The search covers 11 crystals that contain aluminium. The goal is a Young's modulus of 217.32 GPa, within 7.00 GPa. One by one, candidates get a SevenNet-l3i5 calculation in SevenNet. The mean nearest-neighbour distance of every candidate is already known from earlier calculations. Here they are.

| candidate | mean nearest-neighbour distance (Å) |
|---|---|
| YScAl2O6 (P-3m1) | 1.935 |
| Al8As7P (P3m1) | 2.447 |
| Sc4Al3GaO12 (R3) | 1.971 |
| BaAl2 (cubic Laves) | 3.203 |
| HfAl4C4 (P-3m1) | 2.044 |
| Ta2Al3Ir (P6_3/mmc) | 2.630 |
| Al3Ga3Ni2Pt2 (Pm) | 2.498 |
| Sr2Li2AlSn (P6_3mc) | 3.115 |
| AlCo2 (P-3m1) | 2.448 |
| MgAlInO4 (R3m) | 1.960 |
| AlInAs2 (P-4m2) | 2.547 |

Among crystals that contain aluminium, a larger mean nearest-neighbour distance mostly goes with a lower Young's modulus, according to earlier results. The search uses this to pick the next candidate.

1. We start with Al3Ga3Ni2Pt2. The result is 102.96 GPa.
2. That is too low. So the next crystal should have a smaller mean nearest-neighbour distance. We pick YScAl2O6, with 1.935 Å. It gives 220.44 GPa.

The result is within the tolerance of the target value. This crystal is the answer.